We sought which of 15 films that contain oxygen has an electron affinity of 1.7 eV, within 0.1 eV, calculating the electron affinity one candidate at a time with RPBE in SIESTA 5.4.2. All calculations were carried out on structures that had been relaxed beforehand using PBEsol. The band gap of each candidate is known from earlier calculations and is listed in the following table.

```
candidate        crystal structure    film  band gap (eV)
ZrHfO4(001)                   P2/c   5.3 Å            3.8
TiO2(110)                     C2/m   3.6 Å            3.2
PbSO3(010)                  P2_1/m   5.3 Å            3.4
HfTiO4(100)                   C2/m  15.1 Å            2.2
AlIn2Cu3O6(100)               C2/m   5.1 Å            1.2
Ga2O3(100)                    C2/m  17.9 Å            2.3
YNbO4(001)                    P2/c  10.5 Å            3.5
Mg4ZnO5(001)                  Immm  14.9 Å            2.0
NbVO5(010)                      Cm   5.6 Å            1.8
InCu3O2(0001)                 R-3m  13.0 Å            0.3
TiGeO4(100)                   Cmmm   9.6 Å            1.1
HfO2(001)                   rutile   8.0 Å            3.4
ZrO2(100)                 P4_2/nmc   5.4 Å            2.6
NaScO2(11-20)                 R-3m   4.7 Å            2.7
Al2O3(10-11)                  R-3c   7.9 Å            3.8
```

Among films that contain oxygen, a larger band gap has mostly gone with a smaller electron affinity in earlier results, and the choice of candidates is guided by this. Calculated first, NaScO2(11-20) has an electron affinity of 1.1 eV. The value lies below the target, and the next candidate, HfTiO4(100), has a smaller band gap of 2.2 eV. It yields 3.4 eV. On a linear estimate, the target should be met at a band gap near 2.6 eV. ZrO2(100), with a band gap of 2.6 eV, is the nearest of the remaining crystals and gives 1.7 eV. This crystal is therefore the one that was looked for, and the search ends after three runs.